**Tuning of Ba2CeZrO6 (P4/mmm) toward a target volume per atom by means of the strain along [110] under uniaxial stress**

The aim is to identify the strain along [110] under uniaxial stress for which the volume per atom of Ba2CeZrO6 (P4/mmm) equals 15.88 Å³ to within 0.02 Å³. This is addressed by calculations with VASP at the PBEsol level. Only the settings -1.2, 0, +1.2 and +2.4 % could be sampled in the runs.

The initial run is performed at +1.2 % and gives 16.07 Å³.

The last value was found to be too high. This points to the side of -1.2 %, because stretching a crystal usually gives it more volume, and a value of 15.87 Å³ was obtained with that setting.

This is within the tolerance of the target, 15.88 Å³, and the search was ended after two runs.

An interpolation between the runs places the exact value of 15.88 Å³ at about -1.08 %.